We seek the biaxial strain in the (010) plane for which the minimum direct gap of SiCO4 (P2) equals 6.841 eV within 0.006 eV. The calculations are done with RPBE using VASP 6.6.1. The geometries used here come from an earlier relaxation with PBEsol. Calculations could be carried out at -3.6, -2.4, -1.2 and 0 % and at no other settings.

The first run, at 0 %, gives 6.764 eV. Since the first setting lies at one end of the range, a result that is too low leaves only one side open. The search moves to −2.4 %. This run gives 6.886 eV. The last two runs suggest, on a straight line, a setting of about −1.5 %. The closest available choice is −1.2 %, which gives 6.842 eV. With 6.842 eV at −1.2 %, the target is met. Three runs were needed in all.